At which strain along [100] under uniaxial stress does SiGe (Imm2) attain a uniaxial stress of -1.995 GPa, to within 0.200 GPa? This was determined from PET-MAD-S 1.6 calculations performed with UPET 0.3.1. Calculations are available only at the following settings: -1.6, -0.8, +0.8 and +1.6 %.

The search started at +1.6 % with a result of 1.912 GPa. It is known that more stretching needs more tensile stress. As the value so far was too high, the search moved to +0.8 %, where the result was 0.979 GPa. A linear estimate from the last two results places the target near -1.75 %. At the closest available setting, -1.6 %, we obtain -2.095 GPa. The result is within the tolerance, so no further runs were required.